**Dependence of the volume per atom of NbW (I4_1/amd) on biaxial strain in the (110) plane**

The biaxial strain in the (110) plane required for the volume per atom of NbW (I4_1/amd) to reach 16.68 Å³, within a tolerance of 0.03 Å³, is located by a series of PBE runs in CP2K. No settings other than -3, -2, -1 and 0 % were available for the calculations.

An initial run at 0 % yields 16.87 Å³. -2 % was tried next, because the value so far was too high and stretching a crystal usually gives it more volume. It gave 16.58 Å³. The target is estimated at roughly -1.3 % by a straight line through the last two points. The calculation is performed at the nearest available setting, -1 %, giving 16.73 Å³. No setting meets the tolerance. The neighbouring settings -2 % and -1 % give results either side of the target of 16.68 Å³, but neither lies close enough. The nearer is -1 %, with 16.73 Å³, and a straight line between the two results reaches 16.68 Å³ at about -1.3 %.